# Search over strain along [11-20] under uniaxial stress for a given transverse strain of ZnTe (wurtzite)

Aim: find the strain along [11-20] under uniaxial stress at which the transverse strain of ZnTe (wurtzite) reaches −0.29 %, within 0.05 %. Calculations with r2SCAN in VASP 6.6.1 answer this. The choice of setting is limited to -2, -1, +1 and +2 %.

Run 1 is at −2 %. It gives 0.53 %. The value so far is too high. Since a crystal that is stretched in one direction usually shrinks across it, the next setting is −1 %. It gives 0.26 %. A linear estimate from the last two runs gives about +1.0 %. The run is made at +1 %, the nearest setting. Result: −0.28 %. This lies within the tolerance. The search is complete after three runs.